Goal: among 14 crystals that contain tin, find one with an effective electron mass of 0.12 mₑ, within 0.02 mₑ. Effective electron mass is calculated one candidate at a time with r2SCAN in the unnamed plane-wave code.

Earlier calculations supply minimum direct gap for all candidates, listed below.

| candidate | minimum direct gap (eV) |
|---|---|
| ZnSnPbSe4 (I-4) | 1.4 |
| SnC7 (P-43m) | 1.6 |
| SrSn2PbO6 (Pmm2) | 2.9 |
| ZnSnO3 (R3c) | 2.0 |
| BaZr2SnO6 (Pmm2) | 3.3 |
| MgZnSn2O6 (R3) | 2.8 |
| SiSnC2 (P3m1) | 2.6 |
| SrHfSnPbO6 (Pmmm) | 4.0 |
| MgSnSe3 (R-3) | 0.8 |
| Sr6SnO8 (Fm-3m) | 3.0 |
| Hf4SiGeSn2O16 (P-4m2) | 4.0 |
| Si2GeSnO8 (P1) | 3.9 |
| MgCdSn2P4 (I-4) | 1.3 |
| Hf3SnPb2O9 (P-3m1) | 2.6 |

Earlier results on crystals that contain tin show a trend: where minimum direct gap is larger, effective electron mass is mostly larger. Candidates are chosen with this in mind.

The first crystal calculated is Hf3SnPb2O9, with an effective electron mass of 0.29 mₑ. The result is above target, so SnC7, with a smaller minimum direct gap of 1.6 eV, is next. It gives 0.46 mₑ. SnC7 moves away from the target despite its minimum direct gap. The rule of thumb is only rough. Result too high. Next candidate MgSnSe3, minimum direct gap 0.8 eV, smaller than before. Result 0.09 mₑ. Result too low. Next candidate MgCdSn2P4, minimum direct gap 1.3 eV, larger than before. Result 0.12 mₑ. This crystal is the one the search was looking for.